This search covers 9 crystals with the rock-salt structure that contain antimony. The aim is a density of states near the Fermi level of 0.096 states/eV per atom, within 0.020 states/eV per atom, calculated with r2SCAN in GPAW, one crystal after another. Earlier calculations give the mean nearest-neighbour distance for each candidate, listed in the table below.

```
candidate  mean nearest-neighbour distance (Å)
TiSb                                    2.7906
LaSb                                    3.2798
PtSb                                    2.7513
InSb                                    3.0350
SnSb                                    3.0639
AlSb                                    2.8647
YSb                                     3.1024
ScSb                                    2.9414
NiSb                                    2.6096
```

Among crystals with the rock-salt structure that contain antimony, a larger mean nearest-neighbour distance mostly goes with a lower density of states near the Fermi level, according to earlier results. The search uses this to pick candidates. The calculation for LaSb, our first pick, gives 0.073 states/eV per atom. Below target, so a smaller mean nearest-neighbour distance is next: YSb (3.1024 Å) gives 0.110 states/eV per atom. This is the crystal we want, and the search ends.